At which biaxial strain in the (001) plane does the volume per atom of AlF3 (ReO3 type) come to 11.91 Å³, within 0.04 Å³? We settle this by calculations with PBEsol in ABINIT 10.8.3. Calculations are available only at the following settings: -2, -1, 0, +1 and +2 %.

A first calculation at +2 % yields 12.11 Å³.

With the result too high, we can rely on a simple physical fact: stretching a crystal usually gives it more volume. The setting that this suggests next is +1 %, and it gives 11.90 Å³.

This is close enough to 11.91 Å³ to end the search, which took two runs in total.